Problem: find the biaxial strain in the (001) plane for which the calculated volume per atom of HfTaPb2O6 (P4/mmm) lies within 0.020 Å³ of 13.344 Å³. Method: PET-OMAD-S, in UPET 0.3.1. Only the following settings are available for runs: -1, -0.5, 0, +0.5 and +1 %.

At 0 %, the starting point, the result is 13.521 Å³. At this stage the value is too high. Physics helps with the next step: stretching a crystal usually gives it more volume. We therefore choose −0.5 %, which gives 13.426 Å³.

Drawing a straight line through the last two results, we expect the target near −0.93 %. We run at −1 %, the closest setting available, and obtain 13.334 Å³. We have reached the target of 13.344 Å³ within the tolerance, which ends the search.